## Screening cadmium vacancies by defect formation energy

The question is which of these 11 cadmium vacancies has a defect formation energy of 4.26 eV, within 0.08 eV. The defect formation energy is calculated with r2SCAN in the unnamed code, one candidate at a time. Earlier calculations give the outward shift of the neighbours for every candidate, listed below.

| candidate | crystal structure | defect | mean outward shift of neighbours (Å) |
|---|---|---|---|
| MgCdSeS | Pmm2 | Cd vacancy, cell of 31 atoms | −0.3 |
| Cd6TeSe2S3 | Cm | Cd vacancy (site 6 of 6), cell of 35 atoms | −0.1 |
| Zn4Cd2Te3S3 | Cm | Cd vacancy (next to 2 S and 2 Te), cell of 35 atoms | −0.4 |
| CdSiSnO5 | C2/c | Cd vacancy, cell of 47 atoms | 0.1 |
| Cd5TeSe2S2 | I-4m2 | Cd vacancy (next to 4 S), cell of 29 atoms | 0.0 |
| CdHgS2 | R3m | Cd vacancy, cell of 27 atoms | −0.1 |
| Cd2Hg2Te3Se | R3m | Cd vacancy (next to 4 Te), cell of 31 atoms | −0.2 |
| CdGeAs2 | I-42d | Cd vacancy, cell of 31 atoms | −0.3 |
| Cd2SeS | P4/mmm | Cd vacancy (next to 2 S and 4 Se), cell of 31 atoms | 0.1 |
| CdHg2Te2Se | P3m1 | Cd vacancy, cell of 23 atoms | −0.1 |
| MgZnCd2TeS3 | Pm | Cd vacancy (next to 3 S and 1 Te), cell of 31 atoms | −0.1 |

For cadmium vacancies, earlier results link a larger outward shift of the neighbours to a higher defect formation energy in most cases. This is used to pick the next candidate.

Starting with the Cd vacancy in Cd2Hg2Te3Se, the calculated defect formation energy is 2.58 eV.

Since the value falls short, a candidate with a larger outward shift of the neighbours comes next. That is the Cd vacancy in Cd5TeSe2S2 (0.0 Å), which gives 4.29 eV.

That result is within the tolerance of the target, so this is the crystal the search was after.